I ask which of 10 crystals of space group F-43m has a density of 6.1 g/cm³, within 0.3 g/cm³, and calculate the density for one candidate at a time with PBE in VASP. Each candidate's mean atomic mass is given below. These values are known before the search starts.

\begin{tabular}{lr}
\hline
candidate & mean atomic mass (u) \\
\hline
Lu4ZrO & 134.52 \\
Be3Se4 & 48.99 \\
Pt2Ru & 163.74 \\
AuBiCl4 & 91.29 \\
Ta2Sn & 160.20 \\
Al2Si & 27.35 \\
MgSnO4 & 34.50 \\
NaTi4Pd & 53.48 \\
ScGa5S & 60.80 \\
Nb4GaSe8 & 82.55 \\
\hline
\end{tabular}

Earlier results for crystals of space group F-43m show that those with a higher mean atomic mass mostly have a higher density, and I use this to guide the choice.

I start with Lu4ZrO and obtain 8.3 g/cm³. Since the result lies above the target, I choose a candidate with a lower mean atomic mass. It is AuBiCl4 (91.29 u), and the result is 6.5 g/cm³. A straight line through the last two results puts the target at a mean atomic mass of about 81.68 u. Of the candidates left, Nb4GaSe8 comes nearest with 82.55 u, and it gives 6.1 g/cm³. With this result the crystal matches the target, and I stop.